Using PBEsol in VASP 6.6.1, we looked for the pressure at which the heat capacity at 300 K of ZrO2 (P4_2/nmc) equals 18.30 J/(K·mol of atoms) to within 0.06 J/(K·mol of atoms). The calculations can only be carried out at 0, 5, 10, 15 and 20 GPa, so the answer has to come from among these settings.

A first run at 0 GPa comes out at 19.32 J/(K·mol of atoms). The first run used the setting at the very end of the range, and its result came out too high. That leaves only the settings on one side of it, so the next run used 10 GPa, which gave 18.62 J/(K·mol of atoms).

A linear estimate based on the last two runs suggests about 14.6 GPa, so the next run is at 15 GPa, which comes out at 18.32 J/(K·mol of atoms). This meets the tolerance, and the search is finished.